### Finding the share of In replaced by Ga that gives InAs (zinc blende) a chosen lattice parameter a

At which share of In replaced by Ga does the lattice parameter a of InAs (zinc blende) reach 5.9279 Å, within 0.0200 Å? Calculations with PBEsol in SIESTA answer this. For this question the available settings are 0, 25, 50, 75 and 100 %. No other values can be computed.

Starting at 75 %, the calculation gives 5.8153 Å. The value is below the target, and a single run does not show which way to go. A second run at 50 % gives 5.9238 Å. This meets the target of 5.9279 Å within the tolerance, and no further runs are needed.